### Search over share of Zn replaced by Hg for a given volume per atom of MgZnO2 (P-4m2)

For MgZnO2 (P-4m2), the share of Zn replaced by Hg is varied until the volume per atom is within 0.200 Å³ of 13.823 Å³. The runs use PBEsol in the unnamed plane-wave code. The available settings are limited to 0, 33.3, 66.7 and 100 %.

A first run at 66.7 % yields 13.488 Å³. Too low so far. To find out which way to go, a second run is made at 100 %, with the result 14.425 Å³. Between 66.7 % and 100 % no further setting is available, and the target of 13.823 Å³ falls between their results. Neither is close enough. 66.7 % comes nearest with 13.488 Å³. A linear estimate puts the target at roughly 79 %.